At which pressure does the mean nearest-neighbour distance of Nb5MoB3C3 (P3m1) reach 2.196 Å, within 0.001 Å? We answer this with PET-OMAD-S calculations in UPET. The available settings are 0, 2.5, 5 and 7.5 GPa. Runs at any other setting are not possible.

We start at 0 GPa. The result is 2.212 Å. From physics we know that pressure usually brings the atoms closer together. The current value is too high, so we move to 5 GPa. The result is 2.200 Å. By a straight line through the last two runs, the target lies near 6.7 GPa. The nearest setting is 7.5 GPa. It yields 2.194 Å. We end with the pair 5 GPa and 7.5 GPa. They are neighbours, and their results lie on either side of 2.196 Å. Neither is within the tolerance. The closer one is 7.5 GPa, at 2.194 Å. Along a straight line between the two results, the target would be reached at about 6.7 GPa.

The next table gives every run from this text, from first to last.

```
pressure (GPa)  mean nearest-neighbour distance (Å)
0                                             2.212
5                                             2.200
7.5                                           2.194
```